### Search over shear strain between [1-100] and [11-20] for a chosen mean nearest-neighbour distance of SiC (wurtzite)

For SiC (wurtzite), the shear strain between [1-100] and [11-20] is varied until the mean nearest-neighbour distance reaches 1.878 Å within 0.001 Å. Each run is an r2SCAN calculation in the unnamed plane-wave code. Results are available for 0, +1.5, +3 and +4.5 %, and nowhere in between.

Starting at +4.5 % gives a value of 1.868 Å.

With the first run at an extreme setting and a result below the target, there is no room to go further out. The search continues with +1.5 % and obtains 1.878 Å. This is within the tolerance, so the search ends here.